For Mn3Sn (P6_3/mmc), the pressure is sought at which the magnetocrystalline anisotropy per volume equals -1.08 MJ/m³, with a tolerance of 0.02 MJ/m³. The values are obtained from calculations with PBEsol in the unnamed code. Results can be obtained at 0, 2, 4 and 6 GPa, and at no other settings.

The starting point is 0 GPa, which gives -0.98 MJ/m³. The search began at the edge of the range of settings, where the computed value proved too high. All remaining candidates lie on a single side, and among them 4 GPa is examined next, with a result of -1.20 MJ/m³. According to a linear estimate from the last two runs, the target lies at about 1.8 GPa. The calculation is carried out at 2 GPa, the nearest available setting, and produces -1.09 MJ/m³. This agrees with the target within the tolerance, so no further calculation is required.